**Searching crystals of space group C2/m for a given formation energy**

Target: formation energy equal to −0.512 eV/atom within 0.050 eV/atom, among 13 crystals of space group C2/m. Method PET-OMAD-S, code UPET 0.3.1, one candidate per run. For guidance, the known mean atomic mass of every candidate is listed below.

| candidate | mean atomic mass (u) |
|---|---|
| Sc5In2N7 | 39 |
| TiTa2VC4 | 64 |
| Ge4Te2SeS | 82 |
| ZrTiSn2S8 | 53 |
| GaAlN2 | 31 |
| Si2Sn | 58 |
| Ta4MoC5 | 88 |
| Sc5InN6 | 35 |
| Nb3CN2 | 53 |
| Sc2GaBiN4 | 53 |
| WMoSi4 | 65 |
| Pt2IrTe6 | 150 |
| Y2Sc2GaN5 | 41 |

Among crystals of space group C2/m, a higher mean atomic mass has mostly gone with a higher formation energy in earlier results, so the search uses that. First candidate: Sc2GaBiN4, with a formation energy of −0.760 eV/atom. The result is too low. WMoSi4, whose mean atomic mass is 65 u and so higher, gives −0.522 eV/atom. That is close enough to −0.512 eV/atom to be within the tolerance, so this crystal is the one sought.